Task: find the biaxial strain in the (001) plane at which ZnS (zinc blende) has a lattice thermal conductivity at 300 K of 44.0 W/(m K) ± 0.5 W/(m K), using PBEsol in VASP. Only -1.5, 0, +1.5 and +3 % are available as settings for the runs.

The first run, at 0 %, gives 41.9 W/(m K). Too low. With a single point the direction is unknown, so we try +1.5 %, which gives 39.8 W/(m K). From a straight line through the last two points, the target lies at about -1.5 %. At -1.5 %, the nearest available setting, the run gives 44.0 W/(m K). At -1.5 % the result, 44.0 W/(m K), is close enough to 44.0 W/(m K). The search took three runs.

Table of the runs described above, in the order made:

```
strain (%)  lattice thermal conductivity at 300 K (W/(m K))
0                                                      41.9
1.5                                                    39.8
-1.5                                                   44.0
```